At which biaxial strain in the (001) plane does the mean nearest-neighbour distance of VMn (CsCl type) reach 2.493 Å, within 0.002 Å? To answer this, we ran PBE calculations in SIESTA. The available runs cover -3, -2, -1 and 0 %, and nothing in between or beyond.

At -1 %, the first result is 2.479 Å. So far the result is too low. We know that stretching a crystal usually moves its atoms apart, so the search moves to 0 %. That run gives 2.492 Å. This lands within the tolerance around the target of 2.493 Å, so no further runs are needed.